For NaI (rock salt), the share of Na replaced by Cs is varied until the lattice parameter a is within 0.060 Å of 7.225 Å. The runs use PBEsol in VASP. Only the following settings can be computed: 0, 25, 50, 75 and 100 %.

The first run, at 75 %, gives 7.458 Å. A second run at 100 % is needed to establish the direction, since the first value is too high. It gives 7.648 Å. The last two runs define a straight line that meets the target at about 44 %. Running at the nearest available setting, 50 %, gives 7.221 Å. The result lies close enough to the target of 7.225 Å, so no further run is needed.